The aim is to find the strain along [001] under uniaxial stress at which Pb2TeSe (P4mm) has a mean nearest-neighbour distance of 3.0181 Å, to within 0.0005 Å. Calculations use PBEsol in GPAW. Only the settings -1, -0.5, 0, +0.5 and +1 % can be used.

At 0 %, the first run gives 3.0151 Å. Too low. A second run at −1 % is needed to see the trend. It gives 3.0215 Å. A straight line through the last two runs reaches the target at about −0.47 %. The nearest available setting is −0.5 %. It gives 3.0182 Å. This value is within the tolerance of the target. The search took three runs in total.

The following table gives every run in sequence.

| strain (%) | mean nearest-neighbour distance (Å) |
|---|---|
| 0 | 3.0151 |
| −1 | 3.0215 |
| −0.5 | 3.0182 |